## Matching a target Debye temperature within a set of crystals that contain silver

This page tracks a search through 10 crystals that contain silver for a Debye temperature of 177.22 K within 4.00 K, with each candidate calculated separately in VASP at the PBEsol level. From previous calculations we already know the volume per atom of each candidate. These values are listed here.

```
candidate           volume per atom (Å³)
LiAgGe (P6_3/mmc)                  16.33
NbCo2Ag (Pm-3m)                    13.50
YAgTeS (Pmm2)                      24.53
GaAgHg2Te4 (I-4)                   32.13
ZnAg (R-3m)                        15.38
Ag3SCl (R3)                        20.45
LiAl3Ag2Te6 (P31m)                 26.15
Rb3AgCl4 (Pm-3m)                   31.03
KAgBr2 (P4/mmm)                    27.97
ZnAg2SiS4 (I-4)                    20.16
```

The choice is guided by a pattern seen in earlier results for crystals that contain silver: a larger volume per atom mostly comes with a lower Debye temperature.

The first candidate is NbCo2Ag, and its Debye temperature comes out as 337.60 K. That is too high, so a crystal with a larger volume per atom is next: GaAgHg2Te4, whose volume per atom is 32.13 Å³. It gives 157.03 K. The linear estimate from the last two results is a volume per atom of about 30.05 Å³, so we take Rb3AgCl4, whose volume per atom of 31.03 Å³ is nearest among those left. It gives 174.81 K. This is the crystal we were looking for, so the search ends here, after three runs.